# A crystal with a set maximum zone-centre phonon frequency without LO shift among crystals of space group I4/mmm

Which of 10 crystals of space group I4/mmm has a maximum zone-centre phonon frequency without LO shift of 610.68 cm⁻¹, within 10.00 cm⁻¹? The maximum zone-centre phonon frequency without LO shift is calculated with PET-MAD-S 1.6 in UPET, one candidate at a time. The table lists the mean nearest-neighbour distance for each candidate, taken from earlier calculations.

| candidate | mean nearest-neighbour distance (Å) |
|---|---|
| Zn2SnS3 | 2.51 |
| Hf5C2N3 | 2.27 |
| LaPd2Ge2 | 2.68 |
| ZrNb3N4 | 2.23 |
| Hf4TiN5 | 2.21 |
| YRh2Si2 | 2.53 |
| K2AgF4 | 2.28 |
| Zr3CN2 | 2.30 |
| Ta3NbC4 | 2.22 |
| SrLi2Ta2S7 | 2.48 |

Within crystals of space group I4/mmm, earlier results indicate that the maximum zone-centre phonon frequency without LO shift is mostly lower where the mean nearest-neighbour distance is larger. This guides which candidate comes next. The first run, on ZrNb3N4, yields 513.18 cm⁻¹. This is too low, so the next candidate has a smaller mean nearest-neighbour distance: Hf4TiN5, at 2.21 Å. It gives 613.45 cm⁻¹. This is the crystal the search was looking for.